Calculations with PBE, run in SIESTA 5.4.2, are used to find the strain along [0001] under uniaxial stress that brings the Fermi velocity of Si2GeC (R3m) to 5.65 ×10⁵ m/s, allowing 0.02 ×10⁵ m/s either way. Any answer has to come from a short list, since runs are available at -0.5, 0, +0.5 and +1 % and nowhere in between.

We begin at 0 %, which yields 5.78 ×10⁵ m/s. The result lies above the target. To learn which way to move, we need a second point, so the next run is at +1 %. It comes out at 6.04 ×10⁵ m/s.

Drawing a straight line through the two most recent results puts the target near -0.50 %. We run at -0.5 %, the closest setting on offer, and get 5.65 ×10⁵ m/s. The result is within the tolerance, so the search finishes after three runs.